**Finding the thickness of a film with (10-10) faces that gives Al6CuPt2 (P-3m1) a chosen density of states near the Fermi level**

We look for the thickness of a film with (10-10) faces at which Al6CuPt2 (P-3m1) has a density of states near the Fermi level of 0.444 states/eV per atom. A result within 0.010 states/eV per atom of this counts as a match. All runs use PBE in VASP. Before we look for an answer, keep in mind that calculations can only be run at a fixed set of settings, namely 3.6, 7.2, 10.8 and 14.3 Å.

As a starting point we choose 10.8 Å, and the calculation gives 0.412 states/eV per atom. This is too low. From one run alone we cannot tell which way to move, so a second run is made at 14.3 Å. It gives 0.409 states/eV per atom. That step moved us away from the target. So we turn around and try 7.2 Å, on the other side, which gives 0.443 states/eV per atom. We have reached 0.444 states/eV per atom within the tolerance, and the search ends here.

It helps to see all the runs side by side, so they are summarized below in the order in which they were done.

\begin{tabular}{lr}
\hline
thickness (Å) & DOS within 0.2 eV of the Fermi level (states/eV per atom) \\
\hline
10.8 & 0.412 \\
14.3 & 0.409 \\
7.2 & 0.443 \\
\hline
\end{tabular}